Among 9 crystals of space group P-6, the aim is one with a mean nearest-neighbour distance of 2.45 Å, within 0.02 Å. Candidates are calculated one after another with PBEsol in VASP 6.6.1. The candidates and their known mean atomic masses are as follows.

\begin{tabular}{lr}
\hline
candidate & mean atomic mass (u) \\
\hline
TaWN2 & 98.20 \\
Pd3Ru3Si2Ge & 83.47 \\
Zr3Si3N8 & 33.57 \\
Pt4SiGe & 146.84 \\
NbMoN2 & 54.22 \\
ZrRuWN3 & 69.69 \\
Ti3Si3N8 & 24.28 \\
Hf3Si3N8 & 52.27 \\
Ti3Co3Si2Ge & 49.91 \\
\hline
\end{tabular}

Earlier results for crystals of space group P-6 show that those with a higher mean atomic mass mostly have a larger mean nearest-neighbour distance. I used this to choose the candidates.

The search begins with Hf3Si3N8, whose mean nearest-neighbour distance is 1.83 Å. Too low. I moved to a higher mean atomic mass with Pt4SiGe (146.84 u), which gives 2.46 Å. So this crystal is the one that was wanted, and no further candidates need to be checked.